## Selecting among films with (100) faces by ionisation energy

The aim is to find, among 10 films with (100) faces, one whose ionisation energy equals 4.8 eV within 0.1 eV. Candidates are calculated one at a time with r2SCAN, using the unnamed plane-wave code.

Earlier calculations give the mean nearest-neighbour distance for every candidate, as listed in the following table.

| candidate | crystal structure | film | mean nearest-neighbour distance (Å) |
|---|---|---|---|
| KAlBrF3(100) | – | 7 Å, Br at the surface | 1.9671 |
| Ba6Sr5Ca4S15(100) | – | 11 Å, Ca at the surface | 2.9233 |
| KNa2AsO4(100) | I-42m | 11.5 Å | 1.9579 |
| GaInAg2Se4(100) | I-4 | 15.0 Å | 2.4684 |
| Y10Se2O13(100) | – | 11 Å, Se at the surface | 2.2470 |
| AlGa2As3(100) | Imm2 | 6.0 Å | 2.4381 |
| Ba2CdAs2(100) | Cmc2_1 | 4.6 Å | 2.8279 |
| Ga2AgAsSe2(100) | I-4m2 | 4.0 Å | 2.3760 |
| SnSiO4(100) | P-42_1m | 9.1 Å | 1.7475 |
| LaBiTeO2(100) | I4mm | 6.1 Å | 2.4482 |

Earlier results for films with (100) faces show that those with a larger mean nearest-neighbour distance mostly have a lower ionisation energy. This guides the choice of candidates.

The first candidate is Ba2CdAs2(100), with a calculated ionisation energy of 2.6 eV. To raise the result, we select Y10Se2O13(100), with a smaller mean nearest-neighbour distance of 2.2470 Å. Its value is 4.9 eV. The search is thus complete after two runs, with this crystal as the result.